Screening crystals that contain iron for a target maximum zone-centre phonon frequency without LO shift

The question here is which of 13 crystals that contain iron has a maximum zone-centre phonon frequency without LO shift of 341 cm⁻¹, to within 10 cm⁻¹. I calculated the maximum zone-centre phonon frequency without LO shift of the candidates one after another with PET-OMat-S, using UPET 0.3.1. For all candidates the mean atomic mass is available beforehand. I list it in the following table.

| candidate | structure | mean atomic mass (u) |
|---|---|---|
| Fe2PdRu | Pmmm | 79.80 |
| FeCo8Ni3 | P-31m | 58.62 |
| CrFe3 | P-6m2 | 54.88 |
| ScHfFe4 | F-43m | 74.47 |
| FeCo2Ni | I4/mmm | 58.10 |
| Ti2Fe4GeC | R-3m | 50.47 |
| DyFePt4 | P-6m2 | 166.44 |
| FeTe2 | Pnnm | 103.68 |
| FePtSi4 | R-3m | 60.54 |
| LiFeC2O6 | R32 | 18.28 |
| MnFeCo3Ni3 | P4mm | 57.96 |
| Fe2CuPd | P3m1 | 70.41 |
| Fe2Ni3O5 | R-3m | 36.78 |

I chose candidates using a trend seen in earlier results for crystals that contain iron: those with a higher mean atomic mass mostly have a lower maximum zone-centre phonon frequency without LO shift. The first candidate was Fe2PdRu, for which I obtained a maximum zone-centre phonon frequency without LO shift of 224 cm⁻¹. This is too low, so I turned to a crystal with a lower mean atomic mass: Fe2CuPd, whose mean atomic mass is 70.41 u. It gave 262 cm⁻¹. A linear estimate from the last two results places the target near a mean atomic mass of 50.89 u. The nearest remaining candidate is Ti2Fe4GeC, with 50.47 u, which gave 345 cm⁻¹. This matches the target of 341 cm⁻¹ within the tolerance, so the search ended here after three runs.